### Identification of a crystal with a given minimum direct gap among films that contain selenium

Calculations with PBEsol in GPAW are used to find, among 13 films that contain selenium, one with a minimum direct gap of 2.018 eV within 0.070 eV. Each calculation treats a single candidate. The following table lists the candidates together with their mean nearest-neighbour distance, taken from earlier calculations.

| candidate | crystal structure | film | mean nearest-neighbour distance (Å) |
|---|---|---|---|
| Hg3Te2Se(11-20) | P3m1 | 4.5 Å | 2.6703 |
| Zn3BeSeS3(11-20) | P3m1 | 5.6 Å | 2.2078 |
| Zn2SeS(010) | Cm | 3.9 Å | 2.2736 |
| LiAgSe(100) | P2_1 | 4.1 Å | 2.5072 |
| Cd2SeS(100) | Pmn2_1 | 4.2 Å | 2.4762 |
| SnPb2TeSe2(100) | Imm2 | 4.4 Å | 2.8103 |
| Cd5SeS4(100) | Imm2 | 6.2 Å | 2.4798 |
| CdPbSeS(11-20) | R3m | 4.1 Å | 2.5650 |
| InAgSe2(110) | I-42d | 4.3 Å | 2.5286 |
| GaCuSeS(010) | Cc | 11.5 Å | 2.2902 |
| Mg2TeSe(11-20) | – | 9 Å, Se at the surface | 2.5838 |
| Pb3Te2Se(110) | I4/mmm | 9.5 Å | 3.0419 |
| Zn3SeS2(100) | Imm2 | 3.9 Å | 2.2640 |

Earlier results for films that contain selenium show that those with a larger mean nearest-neighbour distance mostly have a smaller minimum direct gap. This guides the choice of the next candidate.

The first calculation, for Hg3Te2Se(11-20), yields a minimum direct gap of 1.260 eV. Being below the target, the result points to a crystal with a smaller mean nearest-neighbour distance. For Cd2SeS(100), with 2.4762 Å, the calculation gives 1.983 eV. This crystal is therefore the one sought, and the search ends.